This memo sets out a search for the biaxial strain in the (001) plane giving Li5PS4Cl2 (Amm2) a mean nearest-neighbour distance of 2.238 Å within 0.001 Å, using r2SCAN calculations in GPAW. The settings that can be calculated are -1, -0.5, 0, +0.5 and +1 %. Values in between cannot be run.

We began at −0.5 %, which gives 2.229 Å. Because stretching a crystal usually moves its atoms apart, a value that is too low points towards +0.5 %. That setting is run next and yields 2.235 Å. A straight line through the last two runs reaches the target at about +1.00 %. The nearest available setting is +1 %, which gives 2.238 Å. The value falls within tolerance, which concludes the search after three runs.